### Matching a required defect formation energy within oxygen vacancies

Candidates are taken from 9 oxygen vacancies and calculated one by one with SIESTA 5.4.2 at the WC level, until one has a defect formation energy within 0.100 eV of 6.266 eV.

Values of the maximum shift of a host atom, known from earlier calculations, are:

| candidate | crystal structure | defect | max. shift of a host atom (Å) |
|---|---|---|---|
| MgZn2O3 | C2/m | O vacancy (site 2 of 4), cell of 23 atoms | 0.22 |
| SiSn3O8 | Cmmm | O vacancy (next to 1 Si), cell of 23 atoms | 0.64 |
| InGaZnO4 | R3m | O vacancy (next to 3 In and 1 Zn), cell of 27 atoms | 0.27 |
| TiSiO4 | F-43m | O vacancy, cell of 23 atoms | 0.33 |
| AlGa2InO6 | Cm | O vacancy (next to 1 Ga and 2 In), cell of 29 atoms | 0.31 |
| Hf3GeO8 | P-43m | O vacancy (4-fold site), cell of 23 atoms | 0.35 |
| SrCaC2O6 | Pmc2_1 | O vacancy (site 1 of 4), cell of 39 atoms | 0.64 |
| LaNbO4 | I4_1/a | O vacancy, cell of 23 atoms | 0.18 |
| Ti3PbO8 | Cmmm | O vacancy (next to 1 Pb and 2 Ti), cell of 23 atoms | 0.89 |

The choice of the next candidate follows a trend seen in earlier results for oxygen vacancies: a larger maximum shift of a host atom mostly comes with a lower defect formation energy.

The search starts with the O vacancy in Ti3PbO8, which gives 1.274 eV. The value is too low. The O vacancy in LaNbO4, whose maximum shift of a host atom is smaller at 0.18 Å, is calculated next and gives 6.266 eV. The result matches 6.266 eV, so this crystal is the one sought. The search ends after two runs.